The aim of this experiment is to find the biaxial strain in the (0001) plane at which Si5Sn7 (P3m1) has a volume per atom of 27.347 Å³, with a tolerance of 0.050 Å³. The runs use PET-OMAD-S in UPET 0.3.1. The possible settings for a run are limited to -3, -2, -1 and 0 %, so the answer has to be found among these values.

At 0 %, the starting point, the calculation gives 28.054 Å³. So far the result is too high. It is known that stretching a crystal usually gives it more volume. The search therefore continues with -2 %, and the calculation returns 27.315 Å³. The deviation from the target is now within the tolerance. The search therefore ends after two runs.